**Determination of the pressure at which GeC (P3m1) attains a target density**

The question addressed was at which pressure the density of GeC (P3m1) attains 6.236 g/cm³, within 0.030 g/cm³. It was answered by GFN1-xTB calculations performed with tblite. Only the settings 0, 5, 10 and 20 GPa can be used for the runs.

The starting point was 0 GPa, for which 5.656 g/cm³ was found.
A value that is too low has been obtained up to this point. Since pressure raises the density, the setting 5 GPa is selected next, and the result is 5.825 g/cm³.
According to a straight line through the last two runs, the target lies at about 17.2 GPa. The closest setting available, 20 GPa, gave 6.251 g/cm³.
The target of 6.236 g/cm³ is thus met within the tolerance, and the search is ended after three runs.